This entry searches for the biaxial strain in the (100) plane at which Na4BrCl3 (I4/mmm) has a minimum direct gap of 4.727 eV, within 0.009 eV. All runs use PBE in VASP. Runs are available only at -0.75, 0, +0.75 and +1.5 %.

First run: 0 %, giving 4.708 eV. The result is too low. One point does not give a direction. So the next run is at -0.75 %, giving 4.751 eV. Result: no setting found. The target, 4.727 eV, sits between the values for the neighbouring settings -0.75 % and 0 %. 0 % is nearest with 4.708 eV. A linear estimate places 4.727 eV at about -0.33 %.